Calculations with r2SCAN in VASP serve to determine the biaxial strain in the (010) plane at which MnFe3 (Pmm2) reaches a strain normal to the plane of 0.8 %, within 0.1 %. The accessible settings are limited to -1.6, -0.8, +0.8 and +1.6 %, and no intermediate values can be run.

A first run at +0.8 % yields -0.4 %. At this stage the value is too low. Given that a crystal that is stretched in a plane usually gets thinner across it, -1.6 % is the setting to try next, and it gives 0.8 %. The target of 0.8 % is met at -1.6 %, with 0.8 %, after two runs.